I was looking for one among 13 crystals that contain caesium with a minimum direct gap of 1.803 eV, to within 0.300 eV. Each candidate was calculated in turn in GPAW using r2SCAN.

The mean atomic mass of each candidate was already known and is listed below.

| candidate | mean atomic mass (u) |
|---|---|
| CsCa4AsO3 (P-6m2) | 46 |
| Cs2O (Pnnm) | 94 |
| CsCuBr3 (C222_1) | 87 |
| Cs3MgBr5 (I4/mcm) | 91 |
| CsCdIBr2 (P4/mmm) | 106 |
| CsScHf2O6 (Amm2) | 63 |
| CsAgCl2 (Cmcm) | 78 |
| Cs2SiF6 (Fm-3m) | 45 |
| Cs2GeH6 (Fm-3m) | 38 |
| Cs2PdF6 (Fm-3m) | 54 |
| CsAsI4 (Cmmm) | 119 |
| CsScI4 (Cmmm) | 114 |
| CsMgF3 (cubic perovskite) | 43 |

Among crystals that contain caesium, earlier results showed mean atomic mass and minimum direct gap mostly moving in opposite directions: a higher mean atomic mass usually meant a smaller minimum direct gap. This guided the choice.

I started with Cs3MgBr5, which gave 4.591 eV. The result was above the target, so the next candidate needed a higher mean atomic mass. I chose CsAsI4 (119 u), which gave 1.191 eV. The last two points, on a straight line, pointed to a mean atomic mass of about 114 u. Among the remaining crystals, CsScI4 with 114 u was closest. It gave 1.960 eV. Since that was close enough to 1.803 eV, this crystal was the one sought.